This section determines the biaxial strain in the (001) plane for which Ta4Al11Ni (C222) has a strain normal to the plane of 0.7 %, with a tolerance of 0.1 %. The calculations were done with VASP 6.6.1 at the LDA level. Only the settings -2, -1, +1 and +2 % can be run.

The search starts at +1 %, with a result of −0.3 %.

A crystal that is stretched in a plane usually gets thinner across it, and the value so far is too low. The next run accordingly uses −2 % and yields 0.7 %.

This is within the tolerance, and the search ends.